Our task is to find, among 11 crystals that contain yttrium, a crystal whose effective hole mass is 1.885 mₑ, within 0.070 mₑ. We use WC in FLEUR and calculate one candidate after another. A different method, PBEsol, was used earlier to relax the crystal structures. The table below lists the band gap for each candidate, taken from earlier calculations.

| candidate | structure | band gap (eV) |
|---|---|---|
| YAlN2 | P3m1 | 1.8 |
| YInO3 | R3c | 2.7 |
| YSc2InN4 | R-3m | 0.7 |
| YAl2InN4 | R3m | 1.2 |
| YSc2GaN4 | Pmmm | 0.5 |
| YSc2Al2N5 | R-3m | 0.4 |
| La2YAlO6 | P3m1 | 2.8 |
| YGaN2 | P-4m2 | 0.4 |
| Y2AlGaO6 | R-3 | 5.0 |
| YAlInN3 | P3m1 | 1.5 |
| YScGaN3 | Imm2 | 0.9 |

We can use a trend seen in earlier results for crystals that contain yttrium. Those with a larger band gap mostly have a larger effective hole mass, which tells us where to look.

For YGaN2, the first one we try, the effective hole mass is 1.365 mₑ. Since the result is too low, the next candidate should have a larger band gap. We take YAl2InN4 (1.2 eV) and get 0.650 mₑ. The result for YAl2InN4 moved away from the target, against the rule of thumb. So the band gap does not decide everything here, and we carry on with the search. To bring the value up, we go to a crystal with a larger band gap: YInO3, at 2.7 eV. This gives 2.033 mₑ. We are above the target, which points to a smaller band gap. The next candidate is YAlN2, with a band gap of 1.8 eV, and it gives 1.881 mₑ. This crystal meets the target of 1.885 mₑ, so no more candidates need to be checked. In total the search took four runs.